## Finding the right bulk modulus among crystals that contain tellurium

Goal: find which of 11 crystals that contain tellurium has a bulk modulus of 53.46 GPa, within 1.00 GPa. We calculate the bulk modulus one candidate at a time with MACE-MPA-0 in MACE 0.3.16.

For a start, here is the mean nearest-neighbour distance of each candidate from earlier calculations.

| candidate | mean nearest-neighbour distance (Å) |
|---|---|
| Ca2AlAgTe4 (I-42m) | 2.8017 |
| GeSnTeSe (R3m) | 2.8528 |
| Cd6TeSe5 (Cm) | 2.7099 |
| Cr4AlCuTe8 (F-43m) | 2.6720 |
| Cd3TeSeS (Imm2) | 2.6798 |
| Mg4ZnHg3Te6Se2 (Cm) | 2.7149 |
| Be4CdTeS4 (R3m) | 2.1766 |
| Hg6TeSe2S3 (P3m1) | 2.6537 |
| GeSnBi4Te8 (C2/m) | 3.0431 |
| Al3Te4 (Fd-3m) | 2.7263 |
| LaTeO (Cmce) | 2.5686 |

Earlier work on crystals that contain tellurium suggests a rule of thumb: where the mean nearest-neighbour distance is larger, the bulk modulus is mostly lower. We follow it here. First candidate: Ca2AlAgTe4, with a bulk modulus of 32.26 GPa. That falls short. Trying a smaller mean nearest-neighbour distance with LaTeO (2.5686 Å) gives 62.56 GPa. A straight line through the last two results puts the target at a mean nearest-neighbour distance of about 2.6386 Å. Of those left, Hg6TeSe2S3 (2.6537 Å) is closest, and it gives 41.20 GPa. Search closed after three runs without a hit. Going by the results so far and the rule we used to steer the search, the crystal we want should have a mean nearest-neighbour distance between 2.5686 Å and 2.6537 Å, but none of the remaining candidates falls in that window. The closest was LaTeO, at 62.56 GPa.